We look for the biaxial strain in the plane normal to [001] that brings the pressure of WC (P-6m2) to 14 GPa, within 1 GPa, calculating each setting with r2SCAN in the unnamed code. We can only run the calculations at -3, -2, -1.5, -1 and −0.5 %.

First setting: −0.5 %. Result: 3 GPa. The value so far is too low. Since stretching a crystal lowers the pressure in it, we move to −1.5 %, which gives 10 GPa. The linear estimate from the last two runs puts the target near −2.07 %. We run at −2 %, the closest setting available, and get 13 GPa. The result matches the target within the tolerance, so we stop here.